Goal: find the pressure at which the mean nearest-neighbour distance of Ga4CdNiBi4 (C222) is 2.6925 Å, give or take 0.0020 Å. The calculations are done with PBEsol in VASP. The available settings are 0, 1.5, 3 and 4.5 GPa, and no others can be run.

The first result, at 0 GPa, is 2.7069 Å. The value so far is too high. Since pressure usually brings the atoms closer together, the next setting to try is 3 GPa, and it gives 2.6799 Å. A straight line through the last two runs reaches the target at about 1.6 GPa. The nearest available setting is 1.5 GPa, which gives 2.6934 Å. With that, the result is inside the tolerance and no further runs are needed.